**Setting the volume per atom of BaAl2O4 (P6_322) by means of share of Al replaced by Ga**

The task is to find the share of Al replaced by Ga at which the volume per atom of BaAl2O4 (P6_322) reaches 15.12 Å³, within 0.06 Å³. Calculations with SevenNet-0+D3(BJ) in SevenNet 0.13.0 answer this. Calculations are available only at 0, 25, 50, 75 and 100 %.

At 75 %, the first run gives 15.93 Å³. This is above the target. A second point is needed to see the trend. At 100 % the value is 16.21 Å³.

A linear estimate from the last two runs puts the target near 3 %. The closest setting that can be used is 0 %. The run there gives 15.08 Å³. The tolerance is met. The search took three runs in total.